The question addressed is which of 10 crystals that contain caesium reaches a formation energy of -1.391 eV/atom, within 0.040 eV/atom. The formation energy is obtained candidate by candidate from PBE calculations in Quantum ESPRESSO. Values of the volume per atom from earlier calculations are listed below for all candidates.

<table>
<tr><th>candidate</th><th>structure</th><th>volume per atom (Å³)</th></tr>
<tr><td>Cs2Rb2PBr</td><td>R-3m</td><td>51.4</td></tr>
<tr><td>CsPbI3</td><td>P4/mbm</td><td>50.8</td></tr>
<tr><td>CsRbLi4I6</td><td>C2/m</td><td>37.3</td></tr>
<tr><td>Cs2KScV2O8</td><td>P3m1</td><td>17.8</td></tr>
<tr><td>Cs2SnPbBr3Cl3</td><td>Pm</td><td>38.5</td></tr>
<tr><td>Cs2SnPbBr6</td><td>P4/mmm</td><td>42.4</td></tr>
<tr><td>Cs2Zn3SN2</td><td>P6/mmm</td><td>30.8</td></tr>
<tr><td>Cs2ScAgCl6</td><td>Fm-3m</td><td>29.7</td></tr>
<tr><td>Cs2CrAgCl6</td><td>P-3m1</td><td>31.3</td></tr>
<tr><td>CsPbBrCl2</td><td>P4/mmm</td><td>39.5</td></tr>
</table>

Earlier results for crystals that contain caesium show that those with a larger volume per atom mostly have a higher formation energy. This guides the choice of candidates.

The first calculation, for CsPbBrCl2, gives -1.516 eV/atom. The value is below the target. A larger volume per atom is therefore sought, and Cs2SnPbBr6 (42.4 Å³) is calculated next, giving -1.361 eV/atom. This crystal therefore meets the target of -1.391 eV/atom, and the search concludes after two runs.